Calculations with GFN1-xTB in tblite are used to find the share of Ge replaced by C at which Si3Ge4Sn (Cm) has a lattice parameter a of 14.7241 Å, within 0.0300 Å. Calculations can be performed at 0, 6.25, 12.5 and 25 % only.

Starting at 0 %, the run returns 15.1984 Å. With the first run at an end of the range and its value too high, only one direction is left to explore. The workflow continues with 12.5 %: 14.8080 Å. The last step was in the right direction but short of the target. The run at 25 % yields 14.6538 Å. Between 12.5 % and 25 % the result passes the target of 14.7241 Å, but both values stay outside the tolerance and no further setting is available. The best result is 14.6538 Å, at 25 %. A straight line through the two results reaches the target at about 19.3 %.